Calculations at the r2SCAN level in VASP 6.6.1 are used here to find at which share of Ba replaced by La the maximum gap near the Fermi level of BaS (rock salt) equals 2.59 eV, within 0.04 eV. Runs are possible only at the following settings: 0, 6.25, 12.5 and 25 %.

Starting at 12.5 %, the calculation gives 2.29 eV.
Next comes 0 %, because the value is too low and one run alone does not tell which way to go. This gives 2.58 eV.
This lies within the tolerance, so the search ends here.